We want to find the pressure at which SiO2 (P4_12_12) has a band gap of 5.57 eV, to within 0.01 eV, using PBE in the unnamed code. The settings open to us are -2, -1, 0, 0.3, 0.7, 1.5, 1.8, 3, 4.2, 5, 7.5, 9 and 10 GPa, and no runs are possible in between.

At 0 GPa, the first calculation yields 5.51 eV.

This is too low, and a single run does not tell us which way to go, so a second run is made at 1.5 GPa. It gives 5.64 eV.

A straight line through the last two runs reaches the target at about 0.69 GPa. The nearest available setting is 0.7 GPa, and it gives 5.57 eV.

This lies within the tolerance of the target, so the search ends here, after three runs.

The table below lists every run described above, in the order they were carried out.

```
pressure (GPa)	band gap (eV)
0	5.51
1.5	5.64
0.7	5.57
```